### Searching among crystals of two elements for a chosen Debye temperature

Among 13 crystals of two elements, the aim is one with a Debye temperature of 407 K, give or take 10 K. The Debye temperature is calculated with SevenNet-l3i5 in SevenNet for one candidate after another. Each candidate's volume per atom has been calculated before, and the values are listed below.

```
candidate,structure,volume per atom (Å³)
Ni4Ir5,I4/mmm,13.09
MnSi2,I4/mcm,12.53
Ni3Os,I4/mmm,11.65
Fe2Ni,I4/mmm,11.57
La2O3,P-4m2,18.80
NiP2,C2/c,14.81
Cu7Au,P-6m2,12.71
Pd4W,I4/m,15.18
SnTe2,Fd-3m,35.46
Ta3Nb,Fm-3m,18.33
SiGe,P3m1,21.96
AlNi7,I4/mmm,10.99
Ru2Re,Cmcm,14.33
```

A useful pattern holds for crystals of two elements in earlier results: a larger volume per atom mostly comes with a lower Debye temperature. Starting with Ni4Ir5, the calculation gives 351 K. Since the value is below the target, AlNi7 follows, its volume per atom of 10.99 Å³ being smaller. It returns 448 K. Joining the last two results with a straight line points to a volume per atom of roughly 11.88 Å³. That makes Ni3Os, with 11.65 Å³, the next choice. It returns 414 K. That matches the target of 407 K, so this crystal is the one sought.